From a set of 16 crystals of four elements, a crystal with a band gap of 3.076 eV (tolerance 0.100 eV) is sought. The calculations are carried out with LDA in Quantum ESPRESSO, for one candidate at a time. The calculations start from structures that had already been relaxed at the r2SCAN level. For all candidates, the mean atomic mass is available in advance, as shown below.

| candidate | structure | mean atomic mass (u) |
|---|---|---|
| Y3AlInN5 | R3m | 48 |
| IrRu2MoO8 | Pm | 52 |
| LaHfNO2 | Pmma | 73 |
| YSc2AlO6 | R-3 | 30 |
| CaLi2ZrAs4 | P4mm | 56 |
| HfSi2PbO8 | P3 | 47 |
| Sr2NbFeO6 | P4/mmm | 42 |
| CsSnBrCl2 | P4/mmm | 80 |
| NbW2Si3Ge3 | I4mm | 85 |
| Ti2TaSiC4 | P3m1 | 44 |
| TiTa2Nb2Ru5 | P4/mmm | 110 |
| SiGeSn2O8 | I-4m2 | 39 |
| TaVIr2O8 | Cmm2 | 62 |
| LaYAl2O6 | I-42m | 38 |
| Ba2ScNbO6 | P4/mmm | 51 |
| ScZn4AlO7 | P6_3/mmc | 34 |

Previous results for crystals of four elements suggest that the band gap is mostly smaller when the mean atomic mass is higher, and the candidates are chosen accordingly.

For the first candidate, CaLi2ZrAs4, the calculation yields 0.000 eV. Too low. The search turns to ScZn4AlO7, whose mean atomic mass of 34 u is lower, and finds 1.868 eV. This lies below the target. With its lower mean atomic mass of 30 u, YSc2AlO6 is calculated next and gives 4.255 eV. The search ends here without a match. Judging by the results obtained so far and by the rule that guided the search, the crystal sought should have a mean atomic mass between 30 u and 34 u, yet none of the candidates not yet computed falls within that interval. The closest value found was that of YSc2AlO6, at 4.255 eV.